This section determines, by CHGNet 0.3.0 calculations in the chgnet package, the biaxial strain in the (001) plane for which the mean nearest-neighbour distance of GeO2 (rutile) is 1.9043 Å, within 0.0005 Å. No settings other than -2, -1, 0, +1 and +2 % are accessible to calculation.

Starting at 0 %, the calculation gives 1.8989 Å. With the value too low and the trend unknown, the next run is placed at -1 %, giving 1.9004 Å. Since the last step moved toward the target without reaching it, the setting is taken further, to -2 %, giving 1.9041 Å. As this is within the tolerance of the target value, no further runs were made. The search required three runs.